Target for this search: a mean nearest-neighbour distance of 2.68 Å, within 0.03 Å, among 13 crystals of space group P3m1. Candidates are calculated in turn with LDA in GPAW 26.7.0.

The mean atomic mass is already known for each candidate and is listed below.

| candidate | mean atomic mass (u) |
|---|---|
| Mo2Te2SeS | 93.0 |
| Al4As3P | 45.5 |
| In2SbP | 95.6 |
| TiSi3C4 | 22.5 |
| In3As2P | 87.5 |
| AlIn5PN5 | 58.5 |
| AlInSbAs | 84.6 |
| WMoTe2S2 | 99.9 |
| NiPdRuSi6 | 48.3 |
| CaMn2BiSb | 96.1 |
| YScAlN3 | 33.8 |
| InH2N | 32.7 |
| Al3GaB2N6 | 21.4 |

Earlier results for crystals of space group P3m1 show that those with a higher mean atomic mass mostly have a larger mean nearest-neighbour distance. This guides the choice among the candidates. A first calculation on NiPdRuSi6 yields 2.37 Å. Since the result is too low, AlInSbAs is chosen next for its higher mean atomic mass of 84.6 u, and it gives 2.53 Å. Too low. Next is CaMn2BiSb, whose mean atomic mass of 96.1 u is higher, with a result of 2.66 Å. That matches 2.68 Å closely enough, so the search stops after three runs.